Which of 8 crystals of space group R3m that contain germanium has an effective hole mass of 0.166 mₑ, within 0.020 mₑ? I calculated the effective hole mass with PBE in CP2K 2026.2, one candidate at a time. For the structures I relied on a prior relaxation with PBEsol.

I start from the band gaps obtained in earlier calculations, which the table below gives for each candidate.

| candidate | band gap (eV) |
|---|---|
| Hf2NiPtGe2 | 0.821 |
| Si6GeC7 | 1.765 |
| Si7GeC8 | 1.722 |
| ZrTiGe2O6 | 2.446 |
| GePb4Te4Se | 0.316 |
| Ti2Pt2SiGe | 0.957 |
| Si7Ge3 | 0.503 |
| GePbTeS | 0.397 |

For crystals of space group R3m that contain germanium, earlier results indicate that a larger band gap mostly goes with a larger effective hole mass, and I chose the candidates with this in mind.

1. My first calculation was for GePbTeS. The result is 0.108 mₑ.
2. Since the result is too low, the next candidate has a larger band gap. I chose Si7Ge3 (0.503 eV), which gives 0.160 mₑ.

So this is the crystal that the search was meant to find, reached after two runs.